Using HSE06 in VASP 6.6.1, I look for the thickness of a film with (11-20) faces at which the minimum direct gap of MgZnHgTe3 (P3m1) equals 2.04 eV, within 0.04 eV. The crystal structures come from an earlier relaxation with PBEsol. Runs are available at 4.5, 6.7, 9 and 11.2 Å and at no other setting.

At 4.5 Å, the first result is 2.82 eV.

Because the first setting was already the last one available in its direction, a value that is too high leaves me with one side to search. I pick 9 Å and obtain 2.19 eV.

The last step went the right way but not far enough, so I go further, to 11.2 Å. This gives 2.02 eV.

Close enough: the search finishes here, after three runs in total.